### Adjusting the pressure to set the minimum direct gap of SiO2 (rutile)

For SiO2 (rutile), we searched for the pressure yielding a minimum direct gap of 8.37 eV within 0.04 eV, with each run calculated at the HSE06@PBE level in GPAW 26.7.0. Structural relaxation preceded these calculations and was done with PBEsol. Runs can be carried out only at 0, 4, 8 and 16 GPa, with no intermediate settings.

We began at 0 GPa, which yields 7.54 eV. With the first run placed at one end of the range of settings and its result too low, all remaining candidates lie on a single side. Among them, 8 GPa comes next, and it gives 7.98 eV. According to a linear estimate from the last two runs, the target is reached at about 15.1 GPa. At 16 GPa, the closest available setting, we find 8.39 eV. The value is within the tolerance, which ends the search.